The question here is at which strain along [111] under uniaxial stress the density of Ge (diamond) reaches 5.190 g/cm³, within 0.006 g/cm³. We answer it with r2SCAN calculations in GPAW 26.7.0. The calculations are restricted to the following settings: 0, +1, +2 and +3 %.

The initial setting is 0 %, and it gives 5.264 g/cm³. Because stretching a crystal usually lowers its density, a result that is too high tells us which side of the range to try next. We therefore choose +2 % and obtain 5.189 g/cm³. The result is close enough to the target of 5.190 g/cm³, and the search stops after two runs.